### Finding a crystal with a wanted maximum atomic spin moment among crystals of space group P-4m2

Here we look for a crystal with a maximum atomic spin moment of 0.9 μB, within 0.1 μB, among 14 crystals of space group P-4m2. One candidate at a time is calculated with PBEsol using GPAW. These calculations start from structures that had already been relaxed with PBE. The table below collects the density of states near the Fermi level for all candidates, known from earlier calculations.

\begin{tabular}{lr}
\hline
candidate & DOS within 0.2 eV of the Fermi level (states/eV per atom) \\
\hline
VGeSnC & 0.62 \\
Mn2Co3Ni3 & 1.44 \\
TiTaO4 & 0.74 \\
Sc3V3Tl2C2 & 0.59 \\
Fe3Ni3Pt2 & 0.97 \\
MnCoNi3Pd3 & 1.11 \\
RbScCuN2 & 0.61 \\
MnCo4Ni3 & 1.13 \\
V3C2F & 0.93 \\
ZnCuO2 & 0.65 \\
Fe3Pd3Pt2 & 0.91 \\
Fe2Co3Pt3 & 0.82 \\
Ca2FeMoBi4 & 0.69 \\
RbAlCuN2 & 0.63 \\
\hline
\end{tabular}

Since earlier results for crystals of space group P-4m2 show that a higher density of states near the Fermi level mostly comes with a larger maximum atomic spin moment, the density of states near the Fermi level gives us a hint about where to look.

As a first try, Fe3Ni3Pt2 gives 2.8 μB.

Because the result is too high, we choose Sc3V3Tl2C2, whose density of states near the Fermi level of 0.59 states/eV per atom is lower. Its result is 0.9 μB.

This is the crystal we were looking for, so the search is finished.